Which pressure gives VB2 (P6/mmm) an elastic constant C44 of 272.5 GPa? The tolerance is 2.0 GPa. Runs with PBEsol in Quantum ESPRESSO settle this. The permitted settings are 0, 5, 10 and 15 GPa. Runs at other settings are not possible.

The search starts at 0 GPa. The value there is 243.0 GPa. The first setting tried was the outermost one available. The value it produced was too low. Only one direction is left open. The next run uses 10 GPa and returns 271.6 GPa. The tolerance is met. The search is complete after two runs.